**Value of the biaxial strain in the (001) plane for a chosen density in Hf3CN2 (C2/m)**

Calculations with PBEsol in VASP are used to find the biaxial strain in the (001) plane that brings the density of Hf3CN2 (C2/m) to 14.35 g/cm³, within 0.03 g/cm³. Calculations are available only at the following settings: -3, -2, -1 and 0 %.

The first run, at 0 %, gives 13.70 g/cm³. It is known that stretching a crystal usually lowers its density. As the value is too low, the search moves to -2 % and obtains 14.14 g/cm³. The last two runs, joined by a straight line, meet the target at about -3.0 %. The run at -3 %, the nearest available, gives 14.35 g/cm³. This is within the tolerance, which ends the search after three runs.